Selecting among crystals of three elements by c-axis phonon-limited resistivity at 300 K

Goal: a c-axis phonon-limited resistivity at 300 K of 20.73 μΩ cm, within 4.00 μΩ cm, among 11 crystals of three elements. Candidates are calculated singly with PBEsol in the unnamed plane-wave code.

Previous calculations supply the Drude plasma energy for all candidates. They are collected in the following table.

| candidate | structure | Drude plasma energy (eV) |
|---|---|---|
| Mg2InN | R-3m | 5.031 |
| AuRhSn2 | P-3m1 | 6.781 |
| TiMoC | I4_1md | 3.024 |
| BaGa3Pt | I4mm | 5.029 |
| Hf2TaC3 | P-3m1 | 5.203 |
| Y3Zn2Pd | P4/mmm | 3.608 |
| Pt2SiGe | P4mm | 4.570 |
| NbGeSb | P4/nmm | 2.240 |
| NbPtRu2 | P4/mmm | 6.021 |
| TaWMo | P3m1 | 7.288 |
| BaNiCu2 | R3m | 4.626 |

Earlier results for crystals of three elements show that those with a higher Drude plasma energy mostly have a lower c-axis phonon-limited resistivity at 300 K. This guides the choice of the next candidate.

1. For the first candidate, Mg2InN, the result is 144.06 μΩ cm.
2. Too high, so we move to a higher Drude plasma energy. For TaWMo, with 7.288 eV, the result is 4.12 μΩ cm.
3. A straight line through the last two results puts the target at a Drude plasma energy of about 7.020 eV. Of the remaining candidates, AuRhSn2 comes nearest, at 6.781 eV, and gives 22.85 μΩ cm.

This crystal is the one sought, and the search ends.